I want to know at what pressure the lattice parameter c of CsO2 (I4/mmm) comes to 6.8311 Å, within 0.0200 Å, and I determine this from PBEsol calculations run in GPAW 26.7.0. Runs are available only at 0, 2, 4 and 6 GPa.

The first run, at 0 GPa, gives 7.1421 Å. Status: the value is too high. From physics, pressure usually shortens the lattice parameters. I therefore ran 2 GPa next, which returned 7.0023 Å. A linear estimate from the last two points puts the target near 4.4 GPa. I ran the closest setting, 4 GPa, and got 6.9011 Å. The straight line through the last two results meets the target at about 5.4 GPa. At 6 GPa, the closest setting, the result is 6.8212 Å. This value is acceptable, and I stopped the search.